### A search among crystals that contain caesium for a chosen minimum direct gap

The task here is to find, among 10 crystals that contain caesium, a crystal whose minimum direct gap is 4.966 eV within 0.100 eV. Each candidate is calculated in turn with LDA in GPAW 26.7.0. The crystal structures used here had been relaxed beforehand with r2SCAN.

The known values of the mean atomic mass for all candidates are collected in the table below.

| candidate | structure | mean atomic mass (u) |
|---|---|---|
| Cs2ClF | R-3m | 80.07 |
| Cs2SnBr6 | Fm-3m | 95.99 |
| Cs2SnCl6 | Fm-3m | 66.36 |
| CsScSe2 | R-3m | 83.95 |
| CsNa2ScF6 | I4/m | 33.78 |
| CsRbPtI6 | F-43m | 130.54 |
| CsTlICl | P4mm | 124.91 |
| CsMgI3 | P6_3/mmc | 107.58 |
| Cs3RbLi2In2I12 | R3m | 112.53 |
| CsBaBr3 | Pnma | 101.99 |

For crystals that contain caesium, earlier results indicate that the minimum direct gap is mostly smaller where the mean atomic mass is higher. The choice of candidates follows this trend.

The search opens with Cs2SnBr6, which gives 1.226 eV. The result lies below the target, and we therefore turn to a crystal with a lower mean atomic mass: CsNa2ScF6, whose mean atomic mass is 33.78 u. It gives 4.908 eV. This crystal therefore meets the target of 4.966 eV within the tolerance, and the search ends after two runs.